### Search over pressure for a chosen density of BeS (zinc blende)

At which pressure does the density of BeS (zinc blende) come to 2.53 g/cm³, within 0.01 g/cm³? This was determined from LDA calculations in the unnamed plane-wave code. Only a fixed set of settings can be used for the runs, namely -2, -1, 0, 0.9, 2.1, 4.5, 9, 15, 22.5 and 30 GPa.

A first calculation was made at 0 GPa, giving 2.47 g/cm³. The value so far is too low. Since pressure raises the density, the next run uses 2.1 GPa, which gives 2.52 g/cm³. With this, the tolerance is satisfied and the search was stopped.